This search concerns FeNi2Pt (R-3m) and its Fermi velocity. The target is 3.200 ×10⁵ m/s, with a tolerance of 0.005 ×10⁵ m/s. The setting to vary is the strain along [0001] under uniaxial stress, and the runs use PBEsol in VASP. The available settings are limited to -1, -0.5, 0, +0.5 and +1 %.

A first calculation at 0 % yields 3.249 ×10⁵ m/s. This value is too high. One run does not show which way to go. A second run is therefore made at +0.5 %. It gives 3.275 ×10⁵ m/s.

A linear estimate from the last two runs puts the target near -0.94 %. The closest setting that can be used is -1 %. The run there gives 3.202 ×10⁵ m/s. That meets the target of 3.200 ×10⁵ m/s. No further runs are needed.